At which strain along [0001] under uniaxial stress does the maximum zone-centre phonon frequency without LO shift of AlN (wurtzite) come to 698.4 cm⁻¹? The tolerance is 1.0 cm⁻¹. Runs are done with PBEsol in CP2K. Calculations can be done for -2, -1, 0, +1 and +2 % and for no other settings.

The first run is at 0 %. It gives 704.3 cm⁻¹. This is too high. One run does not show which way to go, so a second run is made at -2 %. It gives 721.9 cm⁻¹. The last two points on a straight line give about +0.7 % for the target. The run goes to +1 %, the nearest option, and gives 699.0 cm⁻¹. This is within the tolerance. The search ends here.

The table below gives every run described above, in order.

```
strain (%)  max. phonon at Γ, no LO shift (cm⁻¹)
0                                          704.3
-2                                         721.9
1                                          699.0
```